**Search over biaxial strain in the (0001) plane for a wanted mean nearest-neighbour distance of ScTe (NiAs type)**

Here the biaxial strain in the (0001) plane is varied until the calculated mean nearest-neighbour distance of ScTe (NiAs type) lies within 0.001 Å of 2.922 Å. All runs use PBEsol in the unnamed plane-wave code. Calculations are limited to a fixed set of settings, namely 0, +1, +2 and +3 %.

A first calculation at +3 % yields 2.930 Å. The value obtained so far is too high. Because stretching a crystal usually moves its atoms apart, the search moves to +2 %, which gives 2.922 Å. With this, the target of 2.922 Å is met within the tolerance, and no further runs are needed.